Control of the uniaxial stress of Co4Ni3Cu (Pmmm) by way of the strain along [010] under uniaxial stress

At which strain along [010] under uniaxial stress does the uniaxial stress of Co4Ni3Cu (Pmmm) reach −2.74 GPa, within 0.60 GPa? Calculations with LDA in the unnamed code are used to find out. Results can be obtained at -3, -1.5, +1.5 and +3 %, but not at intermediate settings.

The first run, at −3 %, gives −5.90 GPa. It is established that more stretching needs more tensile stress. With the value so far too low, the search continues at +1.5 %. The result is 3.25 GPa.

By a linear estimate from the two most recent runs, the target lies at about −1.4 %. At −1.5 %, the nearest available setting, the result is −3.08 GPa. This is within the tolerance, and the search ends.

The table gives every run in order of execution.

```
strain (%)  uniaxial stress (GPa)
−3                          −5.90
1.5                          3.25
−1.5                        −3.08
```